Pressure needed for a given change in volume per atom in ScInCdO4 (R3m)

At which pressure does ScInCdO4 (R3m) reach a change in volume per atom of -3.17 %, within 0.20 %? Runs with PBEsol in VASP 6.6.1 answer this. The available settings are 2.5, 5, 7.5 and 10 GPa, and no others can be run.

The first calculation, at 2.5 GPa, returns -1.63 %.

Too high on the first run, which already used an extreme setting. The search can only continue on the opposite side. 5 GPa gives -3.13 %.

The target is met within tolerance after two runs. No further runs.